Tuning the band gap of Pt3SeS5 (single layer) by biaxial strain in its plane

The question is at which biaxial strain in its plane the band gap of Pt3SeS5 (single layer) equals 2.267 eV, to within 0.020 eV. It is answered by HSE06@PBE calculations carried out in GPAW 26.7.0. Structural relaxation was performed separately, with PBEsol. Runs are available only at the following settings: 0, +0.75, +1.5 and +2.25 %.

At 0 %, the calculated value is 2.582 eV. The initial run, at the outermost available setting, gave a value that is too high. One side of the range is left. +1.5 % is tried next and yields 2.379 eV. The last two results, joined by a straight line, put the target near +2.33 %. The run is made at +2.25 %, the closest available setting, and gives 2.271 eV. This meets the target within the tolerance, which concludes the search.